## The density of LaCuSO (P4/nmm) as a function of strain along [110] under uniaxial stress

The task is to find the strain along [110] under uniaxial stress at which LaCuSO (P4/nmm) has a density of 6.451 g/cm³, to within 0.006 g/cm³. The calculations use PBEsol in VASP. The choice of settings is limited to -3, -1.5, 0, +1.5 and +3 %.

The first run, at 0 %, gives 6.408 g/cm³. So far the result is too low. We know that stretching a crystal usually lowers its density. This points to -1.5 % as the next setting, which gives 6.439 g/cm³. The direction was right, the step too short. Going further to -3 % gives 6.469 g/cm³. Between the neighbouring settings -3 % and -1.5 % the result passes the target of 6.451 g/cm³, yet neither falls within the tolerance. The closer one is -1.5 %, at 6.439 g/cm³. By linear interpolation the target would be reached at about -2.1 %.